The question is which of 9 crystals of space group C2/m has a Young's modulus of 25.0 GPa, within 5.0 GPa. The Young's modulus is calculated with MACE-MPA-0+D3(BJ) in MACE 0.3.16, one candidate at a time. The candidates and their mean nearest-neighbour distance, as known from earlier calculations, are set out below.

```
candidate  mean nearest-neighbour distance (Å)
CaMg2I6                                   2.94
Zr2Hf3S10                                 2.54
Y2Sc2AlN5                                 2.22
GeSnSe4                                   2.61
Zr3Se4S2                                  2.61
ZrHf2S6                                   2.54
Mg2Ge3O8                                  1.91
MgZnH4O4                                  1.20
TiZnO3                                    1.94
```

For crystals of space group C2/m, earlier calculations indicate that the Young's modulus is mostly lower where the mean nearest-neighbour distance is larger. The search made use of this.

For Zr3Se4S2, the first crystal calculated, the Young's modulus is 62.0 GPa. Too high a value calls for a larger mean nearest-neighbour distance, so CaMg2I6, with 2.94 Å, follows and gives 22.7 GPa. Its result meets the target of 25.0 GPa within the tolerance, which identifies it as the crystal sought.